We determine the biaxial strain in the (0001) plane at which the minimum direct gap of Al2GaInO6 (P-3m1) reaches 2.629 eV, within 0.010 eV, using LDA calculations in SIESTA. The crystal structures had been relaxed with PBE before these calculations. Calculations are available only at -0.8, 0, +0.8 and +1.6 %.

We begin at +1.6 %, which gives 2.333 eV. Starting from an extreme setting, the first run fell short of the target. With one side of the range excluded, +0.8 % was chosen next and gave 2.428 eV. From the last two runs, a linear estimate puts the target at about -0.89 %. The closest available setting is -0.8 %, which gives 2.626 eV. This result lies within the tolerance, which ends the search after three runs.

The following table summarizes all runs in the order in which they were carried out.

| strain (%) | minimum direct gap (eV) |
|---|---|
| 1.6 | 2.333 |
| 0.8 | 2.428 |
| -0.8 | 2.626 |